For TaCo2Rh (P4/mmm), the biaxial strain in the (100) plane is sought at which the volume per atom equals 12.407 Å³, with a tolerance of 0.020 Å³. The values are obtained from calculations with PBEsol in SIESTA. For this purpose, computations are limited to the values -3, -2, -1 and 0 %.

At 0 %, the first run produces a value of 12.532 Å³.
The result so far is too high. The relation that stretching a crystal usually gives it more volume determines the side on which the search continues, and the calculation at -2 % yields 12.287 Å³.
According to a linear estimate from the last two runs, the target lies at about -1.0 %. The calculation is carried out at -1 %, the nearest available setting, and produces 12.409 Å³.
With this result the target of 12.407 Å³ is met within the tolerance, and the search is complete.